Determination of the strain along [001] under uniaxial stress that sets the band gap of Al5Ga3As8 (Cm)

This search looks for the strain along [001] under uniaxial stress that gives Al5Ga3As8 (Cm) a band gap of 1.460 eV, allowing 0.008 eV. All runs are done in GPAW 26.7.0 with r2SCAN. For this search, runs are limited to 0, +0.75, +1.5 and +2.25 %.

At 0 %, the first calculation yields 1.508 eV. Because the starting setting lies at the edge of the range and its result is too high, the remaining settings all lie on one side. Of these, +1.5 % is run next and yields 1.402 eV. A straight line through the last two runs reaches the target at about +0.68 %. The nearest available setting is +0.75 %, which gives 1.458 eV. This is within the tolerance of the target, and the search stops after three runs.